At which thickness of a film with (001) faces does the mean nearest-neighbour distance of TiN (rock salt) reach 2.076 Å, within 0.002 Å? We answer this with PBE calculations in VASP 6.6.1. Runs are possible only at 4.3, 8.5, 12.8 and 17 Å, so the answer is limited to these settings.

A first run at 17 Å yields 2.094 Å.

Run one was made at the edge of the available settings. Its value was too high, which leaves settings on one side only. Setting 8.5 Å comes next and gives 2.053 Å.

The target sits between the runs at 8.5 Å and 17 Å. At 12.8 Å, between them, the value is 2.077 Å.

This is within the tolerance, so the search stops here.

Every run described above appears in the following table, in order of execution.

```
thickness (Å)  mean nearest-neighbour distance (Å)
17                                           2.094
8.5                                          2.053
12.8                                         2.077
```